Selecting from crystals that contain strontium by elastic constant C44

The question is which of 8 crystals that contain strontium has an elastic constant C44 of 22.5 GPa within 2.0 GPa. To answer it, we calculate the elastic constant C44 with PBEsol in VASP, taking the candidates one by one. The table below gives the formation energy of every candidate, taken from earlier calculations.

| candidate | structure | formation energy (eV/atom) |
|---|---|---|
| Sr6GeO8 | Fm-3m | -2.61 |
| SrCd2SbP | P3m1 | -0.52 |
| SrAgTeF | P4/nmm | -1.95 |
| Sr2BrN | R-3m | -1.43 |
| Sr2LuFeO6 | Fm-3m | -2.58 |
| SrSbH | R3m | -0.56 |
| Sr6HfO8 | Fm-3m | -3.04 |
| Sr2MnFeO6 | P4/mmm | -2.23 |

Earlier results for crystals that contain strontium show that those with a higher formation energy mostly have a lower elastic constant C44, and this guides our choice among the candidates.

Our first choice is Sr2MnFeO6, for which we obtain 112.7 GPa.

Since the result is too high, SrCd2SbP comes next. Its formation energy of -0.52 eV/atom is higher. The calculation gives 21.4 GPa.

This crystal thus meets the target of 22.5 GPa within the tolerance, and the search is complete after two runs.